### Search among films with (001) faces for a given ionisation energy

Of 13 films with (001) faces, one is sought whose ionisation energy comes to 7.345 eV, within 0.100 eV. Each candidate is calculated in turn with revTPSS in VASP. The geometries used here had been relaxed with r2SCAN. The band gap of each candidate is known from earlier calculations and is listed below.

| candidate | crystal structure | film | band gap (eV) |
|---|---|---|---|
| SnO2(001) | P4_2/mnm | 8.0 Å | 0.707 |
| MgTi2O5(001) | Cmcm | 15.0 Å | 2.407 |
| PtSbAs(001) | P2_13 | 6.2 Å | 0.337 |
| InI(001) | Cmcm | 11.7 Å | 1.843 |
| CaMoO4(001) | I4_1/a | 11.3 Å | 3.468 |
| Al2O3(001) | C2/m | 10.9 Å | 3.020 |
| SiGeO4(001) | P-42_1m | 11.2 Å | 1.273 |
| GeO2(001) | rutile | 4.3 Å | 0.923 |
| SrS(001) | rock salt | 17.9 Å | 2.534 |
| CsClO4(001) | F-43m | 12.1 Å | 5.972 |
| Pb3Se2S(001) | Immm | 19.2 Å | 0.310 |
| PbS(001) | rock salt | 14.9 Å | 0.861 |
| CsAgCl2(001) | Cmcm | 11.1 Å | 2.917 |

The search is guided by a trend seen in earlier results for films with (001) faces: where the band gap is larger, the ionisation energy is mostly higher as well.

For the first candidate, Al2O3(001), the ionisation energy comes out as 6.561 eV.

To raise the result, a crystal with a larger band gap is taken: CaMoO4(001) (3.468 eV). Its result is 7.370 eV.

Its result meets the target of 7.345 eV within the tolerance, and the search among the crystals ends.